This entry looks for the biaxial strain in the (10-10) plane at which Mo2C (CdI2 type) has a strain normal to the plane of 0.6 %, within 0.1 %. The runs use r2SCAN+rVV10 in the unnamed code. Only -1.5, -0.75, +0.75 and +1.5 % can be used as settings.

First run: -1.0 % at +1.5 %. The value so far is too low. It is known that a crystal that is stretched in a plane usually gets thinner across it. The next setting is therefore +0.75 %. It gives -0.5 %.

The last two points, joined by a straight line, meet the target at about -0.90 %. The closest setting on offer is -0.75 %. There the value is 0.5 %. This lies close enough to the target of 0.6 %. The search stops after three runs.

The table below lists every run in chronological order.

```
strain (%)  normal strain (%)
1.5                      -1.0
0.75                     -0.5
-0.75                     0.5
```